At what biaxial strain in the (0001) plane does the density of NiS (NiAs type) reach 5.70 g/cm³, to within 0.01 g/cm³? This is answered with a series of rSCAN calculations in VASP. Only the settings -1, 0, +1 and +2 % are available for runs in this workflow.

Starting at 0 % gives a value of 5.76 g/cm³.

Because stretching a crystal usually lowers its density and the current value is too high, the workflow selects +1 % as the next setting. It returns 5.70 g/cm³. The result is close enough to 5.70 g/cm³, and the search stops here after two runs.